**Finding the strain along [11-20] under uniaxial stress at which YB2 (P6/mmm) reaches a set Drude plasma energy**

Which strain along [11-20] under uniaxial stress brings the Drude plasma energy of YB2 (P6/mmm) to 5.221 eV, within 0.006 eV? Calculations with PBEsol, done in VASP 6.6.1, settle this. Calculations can be done at -1, 0, +1 and +2 % and at no other setting.

First run at +2 %. Result: 5.177 eV. The value from the first run is too low. That run used an extreme setting, so only one direction is left. We take +1 % next. The result is 5.218 eV. This matches 5.221 eV within the tolerance. The search stops after two runs.